Calculations with PBEsol in Quantum ESPRESSO are used to find the pressure at which the Grüneisen parameter of NbC (rock salt) equals 1.853 within 0.004. The choice is limited to 0, 2, 4 and 6 GPa, since calculations are possible at these settings and at no others.

The search begins at 0 GPa, with a result of 1.942. The opening run, at the extreme setting, gave a value above the target. That leaves settings on a single side, and 4 GPa came next, with a result of 1.881. A linear estimate puts the target at roughly 5.8 GPa, so the next run is at 6 GPa, the closest setting. It gives 1.854. This is within the tolerance. The search is complete after three runs.